Our goal is a crystal with a density of states near the Fermi level of 0.393 states/eV per atom, allowing 0.008 states/eV per atom either way. There are 9 crystals that contain nitrogen to choose from, and each calculation, done with PBEsol in Quantum ESPRESSO 7.5, covers one of them.

Earlier calculations give the volume per atom for each candidate, as listed here.

| candidate | structure | volume per atom (Å³) |
|---|---|---|
| Ga2InSbN2 | P3m1 | 16.7 |
| ZrHf2TiN4 | R3m | 11.0 |
| Zr3HfTiN5 | Cm | 11.3 |
| HfNbMo2N4 | P2/m | 10.4 |
| Zr3NbN4 | Pm-3m | 11.4 |
| ZrNbW2N2 | Amm2 | 13.3 |
| La2BiN | P4/nmm | 26.7 |
| Nb3AlC2N2 | Cm | 10.7 |
| ZrNb2N3 | I4/mmm | 10.9 |

Earlier results for crystals that contain nitrogen show that those with a larger volume per atom mostly have a lower density of states near the Fermi level. We use this to guide the choice.

First up is Zr3HfTiN5, with a result of 0.360 states/eV per atom.

Since the result is too low, HfNbMo2N4 comes next. Its volume per atom of 10.4 Å³ is smaller. The calculation gives 0.407 states/eV per atom.

Too high a result points to a larger volume per atom, and ZrHf2TiN4, at 11.0 Å³, is calculated next, yielding 0.314 states/eV per atom.

This is too low, so a crystal with a smaller volume per atom is chosen next: Nb3AlC2N2, with a volume per atom of 10.7 Å³. It gives 0.391 states/eV per atom.

This crystal meets the target, and we have found it after four runs.